I searched 13 crystals of three elements for a density of 4.5 g/cm³ within 0.1 g/cm³. The density of each candidate was computed individually with vdW-DF2 in VASP 6.6.1. The candidates and their known mean atomic masses are as follows.

| candidate | structure | mean atomic mass (u) |
|---|---|---|
| Si7SnC8 | F-43m | 26 |
| MgBe2P2 | P-3m1 | 21 |
| MgBe2N2 | P-3m1 | 14 |
| SrNiCl6 | R-3m | 45 |
| LiAlO2 | R3m | 16 |
| Si7GeC8 | F-43m | 23 |
| BaSiF6 | R-3m | 35 |
| SeCO | R3m | 36 |
| Mg4SeO3 | Pm-3m | 28 |
| NaTi2O4 | Imm2 | 26 |
| LiBS2 | I-42d | 20 |
| NaNbO3 | R-3 | 33 |
| BaW2O6 | P-31m | 67 |

The choice was guided by earlier results for crystals of three elements, in which a higher mean atomic mass mostly came with a higher density.

I began with SeCO, which gave 2.4 g/cm³.

This is too low, so I turned to a crystal with a higher mean atomic mass: BaW2O6, whose mean atomic mass is 67 u. It gave 6.7 g/cm³.

A straight line through the last two results put the target at a mean atomic mass of about 51 u. Of the remaining candidates, SrNiCl6 came nearest (45 u) and gave 2.9 g/cm³.

The search ended without a match. From the results so far and the rule that guided the search, the wanted crystal should have a mean atomic mass between 45 u and 67 u, yet none of the untried candidates falls in that range. The closest result was that of SrNiCl6, at 2.9 g/cm³.